The goal was to identify which of 12 crystals of space group C2/m has a minimum direct gap of 3.94 eV to within 0.10 eV. For this purpose, the minimum direct gap was calculated with LDA (VWN) in FLEUR MaX-R8.1, one candidate after another. All calculations were performed on structures that had previously been relaxed with r2SCAN. For all candidates, the mean atomic mass is available in advance and is summarized below.

| candidate | mean atomic mass (u) |
|---|---|
| ScInN2 | 46.95 |
| Na2LaYO4 | 42.22 |
| ScAlN2 | 24.99 |
| Si3SnO8 | 27.58 |
| Sc5InN6 | 35.30 |
| Si3GeO8 | 23.74 |
| AlGa2Ag3O6 | 48.84 |
| K4AgAuBi2 | 109.90 |
| Ge3SnTe4 | 105.88 |
| Sc2S3 | 37.22 |
| Sc5GaN6 | 31.55 |
| Pb6SeS5 | 123.54 |

Earlier results for crystals of space group C2/m show that those with a higher mean atomic mass mostly have a smaller minimum direct gap, and this trend guided the choice among the candidates.

The initial calculation, for Si3SnO8, gives 3.40 eV. This is below the target, so we turned to a crystal with a lower mean atomic mass, namely Si3GeO8 (23.74 u), which gives 3.95 eV. This candidate is accordingly the crystal in question, which brought the search to an end.